The task is to pick, from 15 crystals that contain caesium, the one whose maximum zone-centre phonon frequency without LO shift is 1154.4 cm⁻¹ within 80.0 cm⁻¹. We work through the candidates one by one, using PBEsol in the unnamed code.

Earlier calculations give the volume per atom for every candidate, as shown in the following table.

```
candidate    structure  volume per atom (Å³)
CsCu3S2           C2/m                  18.8
Cs2PtBr6         Fm-3m                  33.2
Cs4Au6S5          P31m                  32.2
Cs3K2AgSb2        R-3m                  40.1
CsRbOs4O12       I-4m2                  14.4
CsInS2          I4/mcm                  29.2
CsBe2BO3F2         R32                  13.5
CsO2            I4/mmm                  22.2
CsPH2O4         P2_1/m                  14.5
Cs2TeCl6         Fm-3m                  31.6
CsCN              Amm2                  24.5
Cs2Ge2O3          R-3m                  23.2
Cs2WI6           Fm-3m                  39.4
Cs4GeSnCl12       R-3m                  30.3
Cs4HfGeCl12       R-3m                  30.2
```

Earlier results for crystals that contain caesium show that those with a larger volume per atom mostly have a lower maximum zone-centre phonon frequency without LO shift. We can use this to guide our choice.

Our first calculation is for Cs4HfGeCl12, with a result of 321.8 cm⁻¹.

To bring the value up toward the target, we try CsO2, with a smaller volume per atom of 22.2 Å³. The result is 1190.5 cm⁻¹.

This is within the tolerance of the target, so this crystal is the one we were looking for.